Search over shear strain between [1-100] and [11-20] for a chosen minimum direct gap in BN (wurtzite)

Runs with PBEsol in Quantum ESPRESSO are used to locate the shear strain between [1-100] and [11-20] at which the minimum direct gap of BN (wurtzite) equals 8.008 eV, within 0.020 eV. Settings that can be run are limited to 0, +1.12, +2.25 and +3.38 %.

Initial setting 0 %. Result: 8.211 eV.

The starting setting was the end of the available range, and its value was too high. The search can move in one direction only. Next: +2.25 %, giving 8.014 eV.

That meets the target 8.008 eV within tolerance. Search stopped after two runs.